### Screening crystals that contain lithium for a target band gap

This entry follows a search through 12 crystals that contain lithium for a band gap of 1.506 eV, within 0.300 eV. Each candidate is calculated in turn with LDA, using Quantum ESPRESSO.

The formation energy of every candidate is already known from earlier calculations:

| candidate | structure | formation energy (eV/atom) |
|---|---|---|
| KLi4NbO5 | P-1 | -2.5291 |
| LiGa2Pt | Heusler | -0.6642 |
| LiLaVAs2 | Pmmm | -0.6863 |
| Cs2LiSbCl6 | P4/mmm | -1.7085 |
| LiLaTi2O6 | Pmm2 | -3.4345 |
| LiF | zinc blende | -3.1559 |
| LiLaNb2O7 | I-4m2 | -3.1648 |
| LiGa2Ru | Heusler | -0.3726 |
| LiF | rock salt | -3.2154 |
| LiMg2Sn | Cm | -0.1741 |
| Li2TaBiN4 | C2/m | -0.4689 |
| LiGaO2 | P4/mmm | -2.1612 |

Earlier results for crystals that contain lithium show that those with a higher formation energy mostly have a smaller band gap. This helps decide which candidate to try next.

First up is Cs2LiSbCl6. Its band gap comes out at 0.289 eV.

The result is below the target, so the next candidate should have a lower formation energy. LiGaO2, with -2.1612 eV/atom, comes out at 1.484 eV.

So this is the crystal we were looking for.